Goal: among 13 films with (100) faces, find one whose ionisation energy is 2.6 eV within 0.1 eV. Method: r2SCAN calculations in the unnamed plane-wave code, one candidate after another. Each candidate's band gap is known from earlier calculations. The values are:

| candidate | crystal structure | film | band gap (eV) |
|---|---|---|---|
| GaAlAs2(100) | Pmn2_1 | 12.2 Å | 1.30 |
| KNa2AsO4(100) | I-42m | 14.3 Å | 3.90 |
| ScHfTaO6(100) | P4_2nm | 7.2 Å | 3.86 |
| Lu2Si3N4O3(100) | P-42_1m | 11.4 Å | 1.87 |
| Si5C(100) | I-4m2 | 3.6 Å, H-capped | 1.17 |
| BaSrCa2Sb2O(100) | I4mm | 9.6 Å | 0.52 |
| MgAg2GeTe4(100) | I-42m | 6.3 Å | 1.66 |
| Sc4AlN5(100) | I4/m | 3.5 Å | 1.80 |
| SiC(100) | C2/m | 14.9 Å | 0.76 |
| CsAg3S2(100) | C2/m | 21.9 Å | 0.75 |
| LaAgSO(100) | P4/nmm | 16.4 Å | 1.43 |
| SrTiO3(100) | I4/mcm | 5.5 Å | 3.54 |
| YNbO4(100) | P2_1 | 15.3 Å | 3.14 |

Earlier results for films with (100) faces show that those with a larger band gap mostly have a higher ionisation energy. This rule guides the choice of the next candidate. The first calculation is for YNbO4(100) and gives 7.1 eV. The result is above the target. The next choice is a crystal with a smaller band gap: BaSrCa2Sb2O(100), at 0.52 eV. It gives 2.6 eV. This matches the target of 2.6 eV within the tolerance, so this crystal is the one we are looking for.